### Crystals that contain indium with a desired formation energy

PBE calculations in VASP 6.6.1, one candidate at a time, are used to find which of 12 crystals that contain indium reaches a formation energy of 0.18 eV/atom within 0.04 eV/atom. The table gives the known mean atomic mass of every candidate.

\begin{tabular}{lr}
\hline
candidate & mean atomic mass (u) \\
\hline
Al7InAs2P6 (C2) & 40 \\
AlIn3As4 (P-43m) & 84 \\
Sr2NdIn (Heusler) & 109 \\
In2AsP (C2) & 84 \\
GaInS3 (R-3) & 56 \\
Al8InPb3 (P-3m1) & 79 \\
In8As3N5 (Pm) & 76 \\
GaIn4As5 (I-4m2) & 90 \\
Mg6InSn (P4/mmm) & 47 \\
Sc3Ga2InN6 (C2/m) & 39 \\
GaInSiGeO7 (P1) & 36 \\
In4SbN3 (P3m1) & 78 \\
\hline
\end{tabular}

Earlier results for crystals that contain indium show that a higher mean atomic mass mostly goes with a higher formation energy, which guides the choice.

For In8As3N5, the first candidate, the formation energy is 0.13 eV/atom. This is too low, so a crystal with a higher mean atomic mass follows: In4SbN3 (78 u), giving 0.18 eV/atom. This crystal fulfils the requirement, and the search is complete after two runs.